This section follows a search through 11 gallium-doped crystals for a substitution energy of 2.0 eV, with a tolerance of 0.2 eV, where each candidate was calculated in turn with PBE in Quantum ESPRESSO 7.5. The table below lists the distance to the site's neighbours of each candidate, as known from earlier calculations.

```
candidate  crystal structure                                                                defect  mean distance to neighbours (Å)
Si2PbC3                 Imm2                                            Ga-doped, cell of 30 atoms                            2.045
ZnAl6                   R-3m                                            Ga-doped, cell of 28 atoms                            2.850
NiCu6Pt               P4/mmm                                            Ga-doped, cell of 32 atoms                            2.590
Si5Ge                   Imm2                                            Ga-doped, cell of 30 atoms                            2.428
SiGeN2O                   Cm                                            Ga-doped, cell of 30 atoms                            1.890
CdAl2O4               spinel                                            Ga-doped, cell of 56 atoms                            1.919
SiC                   P6_3mc                                            Ga-doped, cell of 32 atoms                            2.007
Al2AsP                   R3m                                            Ga-doped, cell of 32 atoms                            2.466
MgCdC2O6                 R-3                                            Ga-doped, cell of 40 atoms                            2.034
HfGeO4                  Cmmm                                            Ga-doped, cell of 24 atoms                            2.044
ZnSiN2                   R3m  Ga-doped, −1.6% biaxial strain in the (0001) plane, cell of 28 atoms                            1.852
```

The choice of candidates was guided by a trend seen earlier for gallium-doped crystals: where the distance to the site's neighbours is larger, the substitution energy is mostly lower. Ga-doped MgCdC2O6 is taken first, and its substitution energy comes to 4.7 eV. To bring the value down, the search moves to a larger distance to the site's neighbours and takes Ga-doped NiCu6Pt (2.590 Å), which gives −0.8 eV. Since the result lies below the target, the next candidate has a smaller distance to the site's neighbours. It is Ga-doped Si2PbC3, at 2.045 Å, and it gives 2.0 eV. This is the crystal that was sought, and the search ends here.